### Target elastic constant C11 among crystals of three elements

To identify which of 10 crystals of three elements has an elastic constant C11 of 323.1 GPa, within 10.0 GPa, candidates are calculated singly with PET-OMat-S in UPET. Previously calculated values of volume per atom are as follows.

```
candidate	structure	volume per atom (Å³)
GaIn4Sb5	R3m	35.3
Al5Co3Ir2	P-6m2	14.1
TiNbAl2	R-3m	17.2
TiAl2Pt	P4/mmm	15.5
Ti3TlN	Pm-3m	15.0
Ga7P5N2	R3m	18.2
Cd5Te4Se	R3m	35.0
TaW2N3	I4/mmm	10.9
Co3Pt2Si10	I4/mmm	14.1
PdAs2O6	P-31m	11.1
```

Among crystals of three elements, those with a larger volume per atom have mostly had a lower elastic constant C11 in earlier results, and the search uses this as a guide. The search starts with TaW2N3, which gives 583.1 GPa. The value lies above the target, so GaIn4Sb5, whose volume per atom is larger at 35.3 Å³, is calculated next. It gives 65.9 GPa. Too low. Moving to a smaller volume per atom, the next candidate is Ga7P5N2 (18.2 Å³), with a result of 150.3 GPa. This is below the target, so the next candidate has a smaller volume per atom: Al5Co3Ir2, with a volume per atom of 14.1 Å³. It gives 246.2 GPa. Drawing a straight line through the two latest results gives a volume per atom of roughly 10.8 Å³. Among the candidates left, PdAs2O6 (11.1 Å³) is closest and gives 299.8 GPa. The search ends without a match. From the results so far and the rule that guided the search, the wanted crystal should have a volume per atom between 10.9 Å³ and 11.1 Å³, but none of the untried candidates lies in that interval. The closest result was that of PdAs2O6, at 299.8 GPa.